Which of these 10 crystals that contain yttrium has a refractive index of 2.064, to within 0.020? We find out by calculating candidates one after another with PBEsol in VASP 6.6.1. The minimum direct gap for each candidate is already known from earlier calculations:

| candidate | minimum direct gap (eV) |
|---|---|
| YAlN2 (P-4m2) | 2.17 |
| YTaO4 (I4_1/a) | 4.60 |
| LuYTa2O8 (P2) | 4.36 |
| YScTa2O8 (P2) | 4.18 |
| LuYO3 (R32) | 4.20 |
| Y3AlO6 (R3) | 4.65 |
| YGaO3 (R32) | 3.33 |
| YScAl2N4 (C2/m) | 1.58 |
| Y2SeO2 (I4/mmm) | 2.46 |
| YSc3O6 (R3) | 4.32 |

Among crystals that contain yttrium, those with a larger minimum direct gap mostly have a lower refractive index, judging by earlier results. That shapes which candidate we try.

Starting with YAlN2, we get a refractive index of 2.539.

Above target, so on to YScTa2O8, where the minimum direct gap is larger (4.18 eV). It gives 2.216.

The result is above target, so a larger minimum direct gap is called for. Y3AlO6 has 4.65 eV and comes out at 2.051.

This is the crystal we were looking for, so the search stops after three runs.